From a set of 9 crystals that contain niobium, a crystal with a Debye temperature of 337.9 K (tolerance 10.0 K) is sought. The calculations are carried out with PET-OMAD-S in UPET, for one candidate at a time. The table below gives the known mean atomic mass for every candidate.

\begin{tabular}{lrr}
\hline
candidate & structure & mean atomic mass (u) \\
\hline
Nb3BC & Pmc2\_1 & 60.31 \\
Nb3AsP2 & Cm & 69.26 \\
Ti4NbN5 & C2/m & 35.44 \\
LiNbO2 & P6\_3/mmc & 32.96 \\
NbPtSi2 & Pmmm & 86.04 \\
Nb2SbPS2 & Cm & 67.11 \\
Ta3NbCN3 & Cm & 86.22 \\
NbVPC & R3m & 46.71 \\
TaNbC2 & P4/nmm & 74.47 \\
\hline
\end{tabular}

Among crystals that contain niobium, earlier results indicate that a higher mean atomic mass mostly goes with a lower Debye temperature. The choice of candidates follows this trend.

The first candidate is Ta3NbCN3, whose Debye temperature comes out as 311.4 K. With the value too low, NbPtSi2 is chosen next for its lower mean atomic mass of 86.04 u. The calculation returns 340.0 K. With this result inside the tolerance, the crystal sought has been found after two runs.